The aim is to find, among 9 crystals of four elements, one with a band gap of 2.99 eV, give or take 0.20 eV. Candidates are calculated one by one with HSE06@PBE in GPAW. The structures used here had been relaxed beforehand with a different method, PBE.

The table below gives the known mean atomic mass of each candidate.

| candidate | structure | mean atomic mass (u) |
|---|---|---|
| LuNbSi2O8 | I-4m2 | 37.67 |
| SiGe2SnO8 | Pmmm | 35.00 |
| Ga10SbAsP8 | Pm | 57.09 |
| Mg2Zn4Se5S | P3m1 | 61.42 |
| In2CdTe2Se2 | Fmm2 | 107.88 |
| Ba2ZnBiAs | Ima2 | 124.79 |
| Al3Ga3In2N8 | P-4 | 39.49 |
| BaCaHf2O6 | P4/mmm | 63.04 |
| SiGeSn2O8 | Cmmm | 38.84 |

Earlier results for crystals of four elements show that those with a higher mean atomic mass mostly have a smaller band gap, which helps guide the choice.

Candidate one is Ga10SbAsP8, and it gives 1.04 eV.

That is too low, so a crystal with a lower mean atomic mass is next: LuNbSi2O8, whose mean atomic mass is 37.67 u. It gives 4.80 eV.

By a straight line through the two latest points, the target corresponds to a mean atomic mass of about 47.02 u. We pick Al3Ga3In2N8, at 39.49 u, and get 2.76 eV.

The result is below the target. Moving to a lower mean atomic mass, we try SiGeSn2O8 (38.84 u), which gives 2.88 eV.

This crystal meets the target, so the search is done.